At which biaxial strain in the (0001) plane does the minimum direct gap of ZrSn4Se2S8 (P3m1) reach 1.99 eV, within 0.01 eV? Calculations with HSE06@PBE in GPAW 26.7.0 answer this. PBE+D3(BJ) provides the relaxed crystal structures that these calculations start from. The available runs use 0, +0.5, +1 and +1.5 %, and nothing lies in between.

At 0 %, the first calculation yields 1.89 eV. The search starts at the end of the available range, but the value there is too low. As a result, every remaining candidate lies on one side, and +0.5 % comes next. It yields 1.93 eV. Still not far enough, so the search moves further to +1 %, which gives 1.96 eV. The last two runs, joined by a straight line, point to about +1.50 %. At +1.5 %, the nearest available setting, we find 1.99 eV. This meets the target of 1.99 eV within the tolerance, after four runs in total.